For HfSO5 (Pnma), the share of S replaced by Te is sought at which the volume per atom equals 17.828 Å³ within 0.050 Å³. All runs use PBE in VASP 6.6.1. The data cover the settings 0, 25, 50, 75 and 100 % and no others.

A first calculation at 25 % returns 16.464 Å³. This is too low. A single run does not show which way to go, so a second run is made at 50 %. It gives 17.716 Å³. The last step went the right way but not far enough, so the next run goes further, to 100 %. It gives 19.258 Å³. Since the results at 50 % and 100 % lie on either side of the target, 75 % is tried next, giving 17.829 Å³. That result meets the target of 17.828 Å³ within the tolerance, so no further runs are needed. For exactly 17.828 Å³, interpolating between runs gives a setting of about 74.8 %.